I wanted to find the share of Sb replaced by As at which Al2SbP (P-4m2) had a density of 2.982 g/cm³, to within 0.020 g/cm³, and ran PBE calculations in VASP to find it. The calculations could only be run at 0, 33.3, 66.7 and 100 %.

My first run was at 66.7 %. It gave 3.151 g/cm³. The value was above the target, but a single run gave no direction, so I tried 33.3 % as well. That gave 3.287 g/cm³. Wrong direction. The next run, at 100 % on the other side, gave 2.996 g/cm³. Since that was close enough to 2.982 g/cm³, no further runs were needed.